A crystal with a formation energy of -0.49 eV/atom, within 0.10 eV/atom, was sought among 11 crystals of space group I4_1/amd. The formation energy was calculated for one candidate after another with r2SCAN+rVV10 in the unnamed code. The following table lists the mean atomic mass of each candidate, as already known:

```
candidate,mean atomic mass (u)
CaCrO4,26
YPO4,31
CaHfN2,62
TiO2,27
HfCdN2,80
MnB,33
HfSiO4,45
MgHfN2,58
ZrSiO4,31
Cu2PbO2,73
WB,97
```

The candidates were chosen with the help of earlier results for crystals of space group I4_1/amd, in which a higher mean atomic mass mostly goes together with a higher formation energy.

1. For YPO4, the first candidate, the formation energy came out as -3.36 eV/atom.
2. Too low, so the search moved to a higher mean atomic mass, choosing HfCdN2 at 80 u. It gave -0.98 eV/atom.
3. A linear estimate from the last two results places the target at a mean atomic mass of about 90 u. The nearest remaining candidate is WB, at 97 u, which gave -0.39 eV/atom.

With this value the target of -0.49 eV/atom is reached within the tolerance, and this crystal was taken as the answer after three runs.